**Crystals of four elements: selection by effective electron mass**

Among 13 crystals of four elements, one with an effective electron mass of 0.45 mₑ (tolerance 0.02 mₑ) is sought. Candidates are calculated one by one using rSCAN in VASP. For each candidate, the band gap from earlier calculations is as follows.

```json
[
  {"candidate": "HfSi3Ge2N8 (C2)", "band gap (eV)": 2.51},
  {"candidate": "Cs2Na2TeS (P4mm)", "band gap (eV)": 2.60},
  {"candidate": "ScTa2AlO8 (P2)", "band gap (eV)": 4.04},
  {"candidate": "Si3Ge2SnN8 (C2)", "band gap (eV)": 2.81},
  {"candidate": "ScGaIn2N4 (Pm)", "band gap (eV)": 1.35},
  {"candidate": "Al2GaInSb4 (R3m)", "band gap (eV)": 0.36},
  {"candidate": "MgZnTe2O8 (P2)", "band gap (eV)": 2.06},
  {"candidate": "RbSr2AsI2 (P-6m2)", "band gap (eV)": 1.15},
  {"candidate": "Y2AsPO8 (I-4m2)", "band gap (eV)": 5.12},
  {"candidate": "ZrSnPb2O6 (Fm-3m)", "band gap (eV)": 3.03},
  {"candidate": "KAlSiO4 (P31c)", "band gap (eV)": 5.20},
  {"candidate": "Li2AlGaO4 (C2/m)", "band gap (eV)": 5.67},
  {"candidate": "GeSnSeS3 (P1)", "band gap (eV)": 2.31}
]
```

For crystals of four elements, earlier results link a larger band gap to a mostly larger effective electron mass. The next candidate is chosen on that basis.

Starting with RbSr2AsI2, the calculated effective electron mass is 0.27 mₑ.

Below target. The next candidate, MgZnTe2O8, has a larger band gap of 2.06 eV and returns 0.32 mₑ.

A straight line through the two latest points meets the target near a band gap of 4.43 eV, so ScTa2AlO8 (4.04 eV) is chosen. Result: 1.83 mₑ.

By a linear estimate the target corresponds to a band gap of about 2.23 eV. The nearest remaining candidate, GeSnSeS3 (2.31 eV), gives 0.38 mₑ.

Linear estimate from the last two points: band gap about 2.39 eV. The closest remaining candidate is HfSi3Ge2N8, at 2.51 eV, which yields 0.45 mₑ.

This crystal meets the target, and no further candidates need to be checked.